Locating the pressure at which TiNiSi2Ge2 (C2) attains a given lattice parameter c

For TiNiSi2Ge2 (C2), the question is which pressure brings the lattice parameter c to 4.8801 Å, within 0.0070 Å. This is answered by calculations with r2SCAN in GPAW. Runs are limited to 0, 5, 10 and 20 GPa, and no intermediate settings are available.

We begin at 0 GPa, which gives 4.9516 Å. Physically, pressure usually shortens the lattice parameters. As the value so far is too high, the next run was made with 5 GPa, which yields 4.9212 Å. A linear estimate from the last two results places the target near 11.8 GPa. We therefore run at 10 GPa, the closest available setting, and obtain 4.8828 Å. The deviation from the target is now within the tolerance. In all, three runs were made.